The goal is a minimum direct gap of 1.0 eV, within 0.1 eV, among 13 crystals that contain magnesium. The candidates are calculated one by one with LDA in VASP 6.6.1. We start from the volume per atom of each candidate, which earlier calculations provide, as shown in the following table.

| candidate | structure | volume per atom (Å³) |
|---|---|---|
| MgSnO3 | R-3 | 11.018 |
| MgTiO3 | R-3 | 9.906 |
| Mg7Te5SeS | Cm | 29.605 |
| Mg6TeSe5 | R3 | 26.472 |
| Mg2SeS | R3m | 23.626 |
| MgZn4PbS6 | R3m | 21.018 |
| BaMg2Bi2 | P-3m1 | 32.512 |
| MgZnGe2O6 | R3 | 9.580 |
| MgCd2HgSe4 | I-42m | 27.020 |
| Mg2Zn3Te4Se | Imm2 | 27.856 |
| Mg3Zn2O5 | C2/m | 9.181 |
| Mg2ZnO3 | P6_3mc | 11.470 |
| MgCdSe2 | P3m1 | 26.381 |

The choice is guided by a pattern seen in earlier results for crystals that contain magnesium: a larger volume per atom mostly comes with a smaller minimum direct gap. For Mg2SeS, the first candidate, the calculation yields 2.6 eV. Because the result is too high, we choose BaMg2Bi2 next, whose volume per atom of 32.512 Å³ is larger. Its value is 0.6 eV. The linear estimate from the last two results is a volume per atom of about 30.735 Å³, so we take Mg7Te5SeS, whose volume per atom of 29.605 Å³ is nearest among those left. It gives 2.0 eV. The search is closed without a match. In the course of three runs, the computed results and the search rule together indicated that the crystal we want should have a volume per atom between 29.605 Å³ and 32.512 Å³, yet none of the candidates still left to try has a volume per atom in that span. The closest we came was with BaMg2Bi2, at 0.6 eV.